Finding the share of Ge replaced by C at which Si5Ge6Sn (Pm) reaches a given Young's modulus

The task is to find the share of Ge replaced by C that brings the Young's modulus of Si5Ge6Sn (Pm) to 306.16 GPa, within 10.00 GPa. Each run is a calculation with PET-MAD-S 1.6 in UPET 0.3.1. Runs are possible at 0, 16.7, 50, 83.3 and 100 %, and at no other setting.

The search starts at 0 %, which gives 106.16 GPa.

The value from the first run is too low. That run used the outermost setting, so nothing lies further in that direction. We therefore turn to 16.7 %, and obtain 120.14 GPa.

The last step went the right way, but not far enough. The next run is at 83.3 %, further on. It gives 300.10 GPa.

The result is close enough to 306.16 GPa. The search is complete after three runs.